# A search over strain along [001] under uniaxial stress for the wanted transverse strain of InAuSn (Amm2)

Which strain along [001] under uniaxial stress brings the transverse strain of InAuSn (Amm2) to -0.37 %? We accept anything within 0.08 %. To find out, we run PET-OMAD-S in UPET. The catch is that runs exist for -2, -1, +1 and +2 % and for nothing in between.

At -1 %, the first run gives 0.43 %. The value came out too high. What we know is that a crystal that is stretched in one direction usually shrinks across it. So +2 % is the sensible next step. It gives -0.78 %. A linear estimate from the last two points puts the target near +1.0 %. We run at +1 %, the closest available setting. That gives -0.40 %. This is close enough to -0.37 %. We are done, after three runs.